Finding a wanted minimum direct gap among crystals of three elements

Target: a minimum direct gap of 4.9 eV, within 0.2 eV. The candidates are 14 crystals of three elements. Their minimum direct gap is calculated one by one with LDA in GPAW 26.7.0. For each candidate, the mean nearest-neighbour distance is known from previous calculations. The table collects these values.

| candidate | structure | mean nearest-neighbour distance (Å) |
|---|---|---|
| KAuCl4 | I4/mcm | 2.4166 |
| LuAgO2 | R-3m | 2.0569 |
| Zn3CdSe4 | Cm | 2.4307 |
| Hf3TiO8 | P-43m | 1.9773 |
| Y2Si2O7 | C2/m | 1.7383 |
| ZnCd2I6 | P-3m1 | 2.8915 |
| MgCdSe2 | I-42d | 2.5551 |
| Cd2SeS | P-4m2 | 2.5226 |
| ZrSiO4 | Amm2 | 1.6954 |
| HfGeO4 | I4_1/a | 1.8338 |
| AlIn2Sb3 | Imm2 | 2.6877 |
| Li2PtH4 | I4/mmm | 1.7909 |
| Ga2AsP | R3m | 2.3754 |
| CdZnS2 | P-4m2 | 2.3491 |

Earlier results cover crystals of three elements. In them, a smaller minimum direct gap usually accompanies a larger mean nearest-neighbour distance. That trend guides which candidate comes next.

A first calculation for Zn3CdSe4 gives 0.9 eV. Too low. The next pick is ZrSiO4, whose mean nearest-neighbour distance is smaller, at 1.6954 Å. The result is 4.8 eV. That is the crystal looked for. No further candidates are needed.